### Protocol: finding a chosen maximum zone-centre phonon frequency without LO shift within a set of crystals of space group Pmm2

The maximum zone-centre phonon frequency without LO shift is to be calculated with PBE in GPAW 26.7.0, one crystal at a time, until one of 14 crystals of space group Pmm2 is found with a value of 281.7 cm⁻¹, within 10.0 cm⁻¹. Before the search starts, the bulk modulus of the candidates is already available from earlier calculations. The values are collected here.

```
candidate,bulk modulus (GPa)
AlInSbP,54.84
CdHgTeSe,39.07
AlBSbAs,73.67
AlGaBiP,53.48
AlGaIn2Sb4,42.43
MgCdSeS,49.82
GaTlAsP,54.63
BaCaZr2O6,126.87
SiGeSn2,49.90
ZnHgTeSe,43.48
AlTlAsP,54.80
Ge7Pb,51.83
SrCdPCl,32.32
Al3AsP2,77.40
```

A guide for the search comes from earlier results for crystals of space group Pmm2. Within this group, a higher bulk modulus mostly goes with a higher maximum zone-centre phonon frequency without LO shift. The first candidate is SiGeSn2, with a maximum zone-centre phonon frequency without LO shift of 330.2 cm⁻¹. The value is too high, so the search turns to a lower bulk modulus: AlGaIn2Sb4, at 42.43 GPa, gives 284.1 cm⁻¹. The result matches the target of 281.7 cm⁻¹ within the tolerance, and this crystal is the one sought. The search ends after two runs.